Calculations with VASP 6.6.1 at the r2SCAN level were used to find the pressure for which the lattice parameter a of CrRuCN (P6_3mc) lies within 0.0010 Å of 2.7913 Å. I could run the calculations only at the following settings: 0, 2.5, 5 and 7.5 GPa.

The first run, at 0 GPa, gave 2.7999 Å. The last result was too high, and because pressure usually shortens the lattice parameters, the following run used 5 GPa. It returned 2.7840 Å. The last two runs, joined by a straight line, point to about 2.7 GPa. I therefore calculated at 2.5 GPa and obtained 2.7916 Å. This is within the tolerance, so the search ended there after three runs.